Which of the crystals that contain carbon has the wanted density?

Our aim was to find a candidate among 13 crystals that contain carbon with a density within 0.300 g/cm³ of 6.462 g/cm³. The calculations were done one crystal at a time in VASP 6.6.1 with PBE.

The table below lists the mean atomic mass of each candidate, which we already know.

| candidate | structure | mean atomic mass (u) |
|---|---|---|
| Li6La2SeC2S | Cm | 37.88 |
| NbSi7C8 | P3m1 | 24.10 |
| TiTaC2 | P6_3mc | 63.21 |
| Hf2NbMo2C5 | I4/mmm | 70.18 |
| Si8Ge3C3 | Cm | 34.19 |
| SnCO4 | I-4 | 32.45 |
| Sc3NiBC3 | Cm | 30.05 |
| Hf2NbC3 | P-3m1 | 80.99 |
| ZrWBC | R3m | 74.47 |
| Si5SnC4 | Cm | 30.72 |
| Nb2CN | P3m1 | 52.96 |
| Ti3Al2W3C4 | P-3m1 | 66.43 |
| Hf2WCN2 | P3m1 | 96.81 |

Previous results for crystals that contain carbon suggest that the mean atomic mass and the density tend to rise together: a higher mean atomic mass mostly means a higher density. We let this guide our choice. For Li6La2SeC2S, our first candidate, we get a density of 4.071 g/cm³. The result is too low. Nb2CN, with a mean atomic mass of 52.96 u, is a candidate with a higher mean atomic mass, and it gives 6.418 g/cm³. So this is the crystal we were looking for.